Adjusting pressure to reach a target density in GaN (wurtzite)

Target: a density of 6.02 g/cm³ for GaN (wurtzite), within 0.01 g/cm³. Setting varied: pressure. Method: PBE in VASP. Keep in mind that the calculations are available at 0, 1.5, 3, 4.5 and 6 GPa and at no other settings.

A first calculation at 0 GPa returns 5.91 g/cm³. The current value is too low, and pressure raises the density. This points to 3 GPa as the next setting. The run gives 6.01 g/cm³. That result is close enough to the target, and the search ends.